The share of Al replaced by Ni is varied until the density of Al (fcc) equals 5.905 g/cm³ to within 0.300 g/cm³. Each run is a calculation with PBEsol in Quantum ESPRESSO 7.5. Runs can be carried out at 0, 25, 50, 75 and 100 % only.

A first calculation is carried out at 100 %. It gives 9.399 g/cm³. With the first run placed at the limit of the range and its value above the target, the choice of direction is fixed. The workflow proceeds to 75 %, for which the result is 7.745 g/cm³. Fitting a straight line to the two most recent runs gives an estimate of about 47 %. The nearest setting that can be used is 50 %, where the result is 6.068 g/cm³. This value agrees with the target of 5.905 g/cm³ within the tolerance, so no further run is required.